This search looks for the biaxial strain in the (001) plane at which the volume per atom of ZnCd4Te5 (Imm2) equals 32.944 Å³ within 0.030 Å³. Each run is a vdW-DF-C09 calculation in SIESTA. The workflow only runs at a fixed set of settings, so I can choose among -3, -2, -1 and 0 % and no other values.

I start at 0 %, which gives 33.342 Å³.

At this point the result was too high. It is known that stretching a crystal usually gives it more volume, so the next run used -2 % and gave 32.933 Å³. With that, the target is met and no further runs are needed.